PET-MAD-S 1.6 calculations in UPET are used to find the biaxial strain in the (0001) plane at which Ge2Sn (P3m1) has a volume per atom of 26.539 Å³, to within 0.040 Å³. Calculations can be done at -2.25, -1.5, -0.75 and 0 % only.

First run at 0 %: 27.123 Å³. So far the result is too high. Because stretching a crystal usually gives it more volume, the search moves to -0.75 %. The result there is 26.826 Å³. Drawing a straight line through the last two results gives about -1.47 %. -1.5 % is the nearest setting and yields 26.529 Å³. This is within the tolerance, so the search ends.